### Setting the mean nearest-neighbour distance of HfTiB2 (Pmc2_1) by variation of strain along [100] under uniaxial stress

The question addressed was at what strain along [100] under uniaxial stress the mean nearest-neighbour distance of HfTiB2 (Pmc2_1) would be 2.101 Å, with a tolerance of 0.002 Å. It was answered by a series of PET-MAD-S 1.6 calculations in UPET. The calculations were restricted to -2, -1, 0, +1 and +2 %, and no other settings were available.

A first calculation was carried out at −2 % and gave 2.098 Å.

The current value was too low, and because stretching a crystal usually moves its atoms apart, the search turned to the side this implied. At −1 % the result was 2.107 Å. The search ended without a setting inside the tolerance. Results at the adjacent settings −2 % and −1 % bracketed the target of 2.101 Å, with −2 % the closer at 2.098 Å. Interpolating linearly, the target would have been reached at roughly −1.7 %.